Which biaxial strain in the (0001) plane gives Ge3N4 (P6_3/m) a band gap of 2.157 eV, within 0.040 eV? To find out, we ran PBEsol calculations in GPAW at several settings. The available settings for this search are -1.2, 0, +1.2 and +2.4 %, so the answer has to be taken from these alone.

We begin at 0 %, which yields 1.981 eV. The value is below the target. Since one run alone does not indicate the direction, we try +1.2 %, which gives 1.713 eV. Based on a linear estimate through the last two runs, the target should lie at about -0.8 %. At -1.2 %, the nearest available setting, the result is 2.184 eV. This is within the tolerance, and the search ends with three runs in total.